**Choosing the shear strain between [1-100] and [11-20] that gives ZrRuSi (P-62m) a wanted mean nearest-neighbour distance**

Using PBEsol in VASP, we look for the shear strain between [1-100] and [11-20] that brings the mean nearest-neighbour distance of ZrRuSi (P-62m) to 2.5426 Å, within 0.0010 Å. We're limited here, because the only settings available for a run are 0, +2.25, +4.5 and +6.75 %.

Our opening run at 0 % yields 2.5628 Å. The first run lay at the limit of the available settings, and its value is too high. Of the settings left, +2.25 % is taken next. The result is 2.5561 Å.

Drawing a straight line through the last two points puts the target near +6.8 %, so we go to +6.75 %, the closest available setting, and get 2.5424 Å. That is within the tolerance of the target, so the search stops here.